Among 8 crystals that contain iodine, one with a density of 3.72 g/cm³ (tolerance 0.20 g/cm³) is sought. Candidates are calculated one after the other with PBEsol in GPAW. The mean atomic mass of each candidate is already known and is listed in the following table.

| candidate | structure | mean atomic mass (u) |
|---|---|---|
| AuI | wurtzite | 161.94 |
| LuBi2IO4 | P4/mmm | 97.98 |
| Li6IBrCl4 | Cmmm | 32.52 |
| Ag2PbAsI | P3m1 | 124.95 |
| Cu4ICl3 | P-43m | 60.93 |
| Cs2TeI3Cl3 | R3m | 97.83 |
| Cs3I2Br | C2/m | 122.07 |
| Mg4IBr7 | Cm | 65.29 |

In earlier results for crystals that contain iodine, crystals with a higher mean atomic mass were mostly found to have a higher density. This is taken into account when selecting the next candidate.

For LuBi2IO4, the first crystal calculated, the result is 9.19 g/cm³.

That is above the target, so we choose Li6IBrCl4, whose mean atomic mass of 32.52 u is lower. It gives 2.87 g/cm³.

Since the value is too low, the next candidate is Cu4ICl3, with a higher mean atomic mass of 60.93 u. Its result is 4.92 g/cm³.

The search was stopped after three runs. Its rule, together with the values obtained, points to a mean atomic mass somewhere between 32.52 u and 60.93 u, and no untried candidate lies there. The closest result was the one for Li6IBrCl4, which gave 2.87 g/cm³.